We want the share of Hg replaced by Cd at which ZnHgS2 (Cm) has a band gap of 2.56 eV. A deviation of up to 0.05 eV is acceptable. The calculations use HSE06@PBE in GPAW. Before these calculations, all structures had been relaxed with r2SCAN. Only the settings 0, 33.3, 66.7 and 100 % are open to us.

The search starts at 0 %, which gives 1.63 eV. The search starts at the edge of the range of settings. That first value is already too low. So every remaining candidate lies on one side. Next comes 33.3 %. The result is 1.93 eV. We moved in the right direction, but too little. The next setting, 66.7 %, goes further. The result is 2.21 eV. The last step helped but fell short. Going on to 100 % gives 2.56 eV. That result is close enough to the target of 2.56 eV. The search stops here.

Below, each run appears once, in the order in which it was made.

```
share replaced (%)	band gap (eV)
0	1.63
33.3	1.93
66.7	2.21
100	2.56
```